**Finding the share of Al replaced by Ga that gives SrAlGe (P-6m2) a target density**

We want the share of Al replaced by Ga at which SrAlGe (P-6m2) has a density of 4.86 g/cm³, give or take 0.05 g/cm³. The runs below use r2SCAN in the unnamed plane-wave code. The choice is limited to 0, 25, 50, 75 and 100 %, so any answer has to be one of those.

At 50 % the result is 4.59 g/cm³. This falls short of the target. To find out which way to move, the next run is at 100 %, and it comes out at 5.13 g/cm³. From the last two results, a straight line hits the target at roughly 75 %. The nearest setting, 75 %, gives 4.86 g/cm³. The result is within the tolerance around the target, which ends the search after three runs.